Screening crystals of four elements by Debye temperature

Among 9 crystals of four elements, the task is to find one with a Debye temperature of 505.3 K, within 10.0 K. Candidates were run with MACE-MPA-0 in MACE, one by one.

The mean nearest-neighbour distance of each candidate is known from earlier calculations and listed below.

| candidate | structure | mean nearest-neighbour distance (Å) |
|---|---|---|
| MnFeCoPt | P4mm | 2.534 |
| YAl2GaO6 | R3 | 1.948 |
| MnAlIn2O6 | P-3m1 | 1.982 |
| CaTiSO2 | P3m1 | 2.137 |
| NaLiCu2O4 | P-1 | 1.948 |
| AlCu3Ag3Sn | Pm | 2.674 |
| ZrSiSn2O8 | Cmm2 | 1.925 |
| ZrHfAl4O10 | Amm2 | 1.896 |
| ScHf2NbO8 | Cmm2 | 2.039 |

The choice is guided by earlier results for crystals of four elements. In these, crystals with a larger mean nearest-neighbour distance mostly have a lower Debye temperature. The first candidate is MnFeCoPt, whose Debye temperature comes out at 334.2 K. That is too low, so a crystal with a smaller mean nearest-neighbour distance comes next: CaTiSO2, with a mean nearest-neighbour distance of 2.137 Å. It gives 455.1 K. The last two results, joined by a straight line, suggest a mean nearest-neighbour distance of about 1.972 Å. The nearest candidate still available is MnAlIn2O6 at 1.982 Å. It gives 501.8 K. The search is finished: this is the crystal that was sought, found after three runs.